**Selection from crystals that contain germanium on the basis of effective electron mass**

The task is to find which of 11 crystals that contain germanium has an effective electron mass of 0.10 mₑ, to within 0.01 mₑ. The effective electron mass is calculated for one candidate at a time with PBE in GPAW 26.7.0. Previous calculations provide the band gap for each candidate, as follows.

| candidate | structure | band gap (eV) |
|---|---|---|
| Zn3GeTeSe2S | Pm | 0.7 |
| Si2GeN4 | R3m | 2.5 |
| Mg3ZnGe2Sn2N8 | P1 | 1.4 |
| Ge2PbTe3 | P-3m1 | 0.5 |
| MgZnSiGeO6 | R3 | 3.4 |
| InCuGeS4 | I-4 | 1.1 |
| ZrSi2GeO8 | I-4m2 | 1.2 |
| Cs2GePbI6 | P4/m | 1.0 |
| SiGeS4 | P2_1 | 1.8 |
| SiGe2SnO8 | C2/c | 1.5 |
| ZrGeSn2O8 | I-4 | 1.9 |

For crystals that contain germanium, previous results indicate that the effective electron mass is mostly larger where the band gap is larger. The choice of the next candidate follows this trend.

1. First candidate: ZrSi2GeO8, giving an effective electron mass of 0.37 mₑ.
2. Being too high, this points towards a smaller band gap. The candidate Ge2PbTe3, with a band gap of 0.5 eV, gives 0.10 mₑ.

The target is met by Ge2PbTe3, at 0.10 mₑ. The search took two runs.